The question is which of 12 crystals that contain indium reaches a minimum direct gap of 1.763 eV, within 0.100 eV. I compute the candidates one by one with PBEsol in FLEUR. The crystal structures had been relaxed with r2SCAN before these calculations. For all candidates, the mean atomic mass is known in advance:

```
candidate             mean atomic mass (u)
YInCO (P6_3mc)                          58
Sc3Ga2InN6 (C2)                         39
InAlSb2 (P3m1)                          96
YSc2InO6 (R3)                           39
ScAlIn2N4 (I-4m2)                       45
Al2InP3 (P3m1)                          44
Sc2AlInN4 (Cmmm)                        36
Zn4AlInO7 (P6_3/mmc)                    40
YSc4InN6 (P2/m)                         39
ScAlInN3 (Imm2)                         38
Sc2AlInO6 (R3)                          33
GaIn3S6 (R3)                            61
```

Among crystals that contain indium, those with a higher mean atomic mass have mostly shown a smaller minimum direct gap in earlier results. I relied on this when selecting candidates.

Starting with YInCO, I obtain a minimum direct gap of 1.064 eV.

Since the value is below the target, I choose Al2InP3, whose mean atomic mass is lower at 44 u. Its result is 1.809 eV.

It matches the target of 1.763 eV, so the search ends with this crystal.